A search of crystals of two elements for a specified minimum direct gap

The task was to identify which of 8 crystals of two elements has a minimum direct gap of 2.36 eV within 0.06 eV. The minimum direct gap was computed successively for individual candidates with r2SCAN+D3(BJ) in the unnamed plane-wave code. All structures used here were relaxed beforehand with PBEsol.

For all candidates, the mean atomic mass is known in advance, as listed below.

```
candidate    structure  mean atomic mass (u)
Ge3N4            I-43d                  39.1
Ge3N4           P6_3/m                  39.1
Sn3N4            Fd-3m                  58.9
Hf3N4            Fd-3m                  84.5
Si3N4            Fd-3m                  20.0
ZnTe       zinc blende                  96.5
Zr3N4            Fd-3m                  47.1
Ge3N4            Fd-3m                  39.1
```

For crystals of two elements, earlier results indicate that the minimum direct gap is mostly smaller where the mean atomic mass is higher. The search made use of this relation.

We began with Si3N4, for which the minimum direct gap is 4.03 eV. As the result exceeds the target, we turned to a crystal with a higher mean atomic mass, namely Sn3N4 (58.9 u), which yields 0.90 eV. With the value below the target, the search moved to Ge3N4 (I-43d), a crystal with a lower mean atomic mass (39.1 u), which gives 2.39 eV. As this value matches the target within the tolerance, the search ends with this crystal, after three runs in total.